At what pressure does the longitudinal speed of sound of PbS (rock salt) reach 3.74 km/s, within 0.01 km/s? To be settled by PBEsol calculations in VASP. We are restricted to 0, 1, 2 and 3 GPa. Any other setting cannot be run.

Starting at 0 GPa gives 3.68 km/s. A value below the target at the end of the range leaves only one direction open. The run with 1 GPa comes next and gives 3.74 km/s. This is close enough to 3.74 km/s, so the search ends here, after two runs.